Which of 10 crystals that contain indium has an estimated Vickers hardness of 1.95 GPa, to within 0.10 GPa? The estimated Vickers hardness is obtained candidate by candidate from SevenNet-0 calculations in SevenNet. The formation energy of every candidate is known from earlier calculations and is given in the following table.

| candidate | formation energy (eV/atom) |
|---|---|
| AlIn5Sb6 (Cm) | −0.1243 |
| In3SbAsP (P3m1) | −0.1604 |
| In4SbP3 (Amm2) | −0.1502 |
| GaIn4Sb3As2 (Cm) | −0.1598 |
| AlIn2As3 (P3m1) | −0.3034 |
| AlGaInSb3 (Cm) | −0.1461 |
| AlGaInN3 (Cc) | −0.6246 |
| AlIn2As3 (Cm) | −0.3073 |
| Al3GaIn2P6 (P31m) | −0.4574 |
| Al2In2SbAs3 (R3m) | −0.2834 |

Earlier results for crystals that contain indium show that those with a higher formation energy mostly have a lower estimated Vickers hardness. This trend guides the choice of candidates.

The initial calculation, for AlGaInSb3, yields 2.12 GPa. A result above the target calls for a crystal with a higher formation energy. The next candidate, AlIn5Sb6 (−0.1243 eV/atom), gives 1.92 GPa. This crystal thus meets the target of 1.95 GPa within the tolerance and ends the search after two runs.